Search over biaxial strain in the (010) plane for Ga4GeO8 (C2/m). Target in-plane stress: 5.90 GPa within 0.60 GPa. Each run is a PBEsol calculation in VASP. Calculations can be done for -2, -1, +1 and +2 % and for no other settings.

The first run is at −1 %. It gives −2.93 GPa. The value so far is too low. It is known that more stretching needs more tensile stress. So the next setting is +1 %. It gives 2.99 GPa. The last two points on a straight line give about +2.0 % for the target. The run goes to +2 %, the nearest option, and gives 5.63 GPa. This is within the tolerance. The search ends here.